Our task is to find the strain along [010] under uniaxial stress at which LiInBi8Te14 (P2/m) has a mean nearest-neighbour distance of 3.0450 Å, within 0.0005 Å. We shall do this by running PET-OMat-S+D3(BJ) calculations in UPET. Each calculation has to use one of the settings listed here: -4.5, -3, -1.5 and 0 %.

Starting at −4.5 %, we obtain 3.0380 Å. With the value currently too low, we can use the fact that stretching a crystal usually moves its atoms apart. This points us to −1.5 %, which gives 3.0453 Å. That falls within the tolerance, and the search is complete.